Finding the pressure that gives Ca2LiOsO6 (Fm-3m) a wanted volume per atom

For Ca2LiOsO6 (Fm-3m), we search for the pressure that yields a volume per atom of 10.82 Å³, allowing a deviation of 0.09 Å³. Each trial is a calculation with PBE in VASP. A run is possible at each of 0, 3, 6 and 12 GPa, and these are the only settings we can use.

A first calculation at 0 GPa returns 11.55 Å³.

The result up to this point is too high. It is known that pressure lowers the volume per atom, so the setting has to be shifted accordingly, and with 6 GPa the calculation gives 10.98 Å³.

That step was in the right direction but too small, and a run further along at 12 GPa yields 10.53 Å³.

Between the neighbouring settings 6 GPa and 12 GPa the result passes the target of 10.82 Å³, but neither of them lands within the tolerance. The search therefore stops here, with 6 GPa as the closest setting at 10.98 Å³. Drawing a straight line between the two results, one would expect to hit the target at about 8.1 GPa.